We look among 10 crystals that contain lanthanum for a maximum zone-centre phonon frequency without LO shift of 90 cm⁻¹ within 20 cm⁻¹, calculating one candidate after another with PBE in GPAW.

Earlier calculations give the volume per atom of each candidate:

| candidate | structure | volume per atom (Å³) |
|---|---|---|
| LaYAl2O6 | R32 | 10.8 |
| LaBi3 | Cu3Au type | 31.7 |
| LaMgAlAu | F-43m | 23.3 |
| La2YAlO6 | P3m1 | 14.4 |
| LaAgTeO | P3m1 | 26.3 |
| LaLuO3 | P2_1/m | 14.8 |
| Cs2NaLaF6 | Fm-3m | 20.9 |
| CsLaCl4 | R-3m | 34.6 |
| LaAl2 | cubic Laves | 22.6 |
| LaScO3 | P-3m1 | 14.0 |

The choice is guided by earlier results for crystals that contain lanthanum: a larger volume per atom mostly means a lower maximum zone-centre phonon frequency without LO shift.

1. LaAl2 comes first and yields 312 cm⁻¹.
2. Too high. Next is LaBi3, whose volume per atom is larger (31.7 Å³). Result: 94 cm⁻¹.

The result meets 90 cm⁻¹ within the tolerance, and this crystal is the one looked for.